Which of 10 crystals of four elements has a density of 3.171 g/cm³, within 0.300 g/cm³? We answer this by calculating the density of one candidate after another with r2SCAN in VASP 6.6.1. The table below gives the known mean atomic mass for every candidate.

```
candidate    structure  mean atomic mass (u)
ZrHf3C2N2       I4/mmm                  84.8
ZrTaV2Si8         C222                  49.9
CrMoSiC            R3m                  47.0
Pd2Pt6Si7Ge         Pm                 103.3
TaNb2CN2          P3m1                  67.8
MgSc4ZnO8        F-43m                  28.4
GaInSeS         Pmn2_1                  73.9
ZrHfAl4O10        Amm2                  33.6
MgVPO6              Cm                  22.5
HfTi2V3N6         C2/m                  42.6
```

Earlier results for crystals of four elements link a higher mean atomic mass to a higher density in most cases, and the candidates are chosen accordingly.

1. Pd2Pt6Si7Ge is calculated first and gives a density of 11.287 g/cm³.
2. Being above the target, the result calls for a lower mean atomic mass. The next candidate, ZrHfAl4O10 at 33.6 u, gives 5.048 g/cm³.
3. The value is too high. We therefore turn to MgVPO6, whose mean atomic mass is lower at 22.5 u, and obtain 3.185 g/cm³.

This crystal is therefore the one sought, found after three runs.